### Screening crystals of space group P6_3mc for a given elastic constant C33

The search covers 13 crystals of space group P6_3mc, with the goal of an elastic constant C33 of 454 GPa to within 20 GPa. Candidates are calculated one by one with PBEsol as implemented in VASP.

From earlier calculations, the volume per atom is known for every candidate. The values are shown below.

```
candidate  volume per atom (Å³)
Si2SnC3                  12.122
MgAuAs                   19.144
ZrSiC2                   13.195
Ga2InSb3                 30.623
Zn2HgTe3                 30.086
SnC                      15.931
Ga4SbN3                  14.867
BeAgSb                   19.156
NaSnSb                   31.003
SiC                      10.351
AlInCO                   12.299
LiCSN                    20.306
HgCdTe2                  34.445
```

For crystals of space group P6_3mc, earlier results show a general trend: where the volume per atom is larger, the elastic constant C33 is mostly lower. This trend guides the choice.

Starting with AlInCO, the search obtains an elastic constant C33 of 354 GPa.

This is too low, so the next candidate should have a smaller volume per atom: SiC, with 10.351 Å³. It gives 546 GPa.

A straight line through the last two results places the target at a volume per atom of about 11.284 Å³. Of the remaining candidates, Si2SnC3 comes nearest, with 12.122 Å³, and it gives 460 GPa.

This is close enough to the target of 454 GPa, and the search among the crystals ends here.